Which of 10 films with (001) faces has an ionisation energy of 7.050 eV, within 0.100 eV? To find out, the ionisation energy was calculated for one candidate after another with PBEsol in VASP.

The following table shows the band gap of each candidate, which was obtained in earlier calculations.

| candidate | crystal structure | film | band gap (eV) |
|---|---|---|---|
| BiPO4(001) | Cmcm | 3.6 Å | 3.084 |
| Ge3Sn(001) | C2/m | 7.1 Å, H-capped | 0.858 |
| ZnP2(001) | P4_32_12 | 18.4 Å | 1.356 |
| Ti2SeO3(001) | – | 9 Å, Se at the surface | 1.627 |
| PbO2(001) | rutile | 5.1 Å | 0.196 |
| NaAsF6(001) | Fm-3m | 12.1 Å | 5.066 |
| MgZr2O5(001) | Cmcm | 15.6 Å | 3.828 |
| TaInO4(001) | – | 8 Å, O at the surface | 2.581 |
| Y2O3(001) | P-42_1c | 11.7 Å | 2.421 |
| Hf3Ta2O10(001) | – | 8 Å, Ta at the surface | 0.176 |

The choice of candidates was guided by earlier results for films with (001) faces, in which a larger band gap is mostly accompanied by a higher ionisation energy.

First, PbO2(001) was calculated, and the result is 6.325 eV. Since the result is too low, I moved to Ge3Sn(001), whose band gap is larger at 0.858 eV, and this gives 4.626 eV. Contrary to the rule of thumb, Ge3Sn(001) is further from the target, so other factors besides the band gap must play a part. The search continues. Since the result is too low, I moved to TaInO4(001), whose band gap is larger at 2.581 eV, and this gives 6.618 eV. The last two results give a linear estimate of about 2.955 eV for the band gap. Among those left, BiPO4(001) comes nearest at 3.084 eV, and its result is 7.086 eV. Since this is within the tolerance, the search ended here with the crystal that was being looked for, having needed four runs.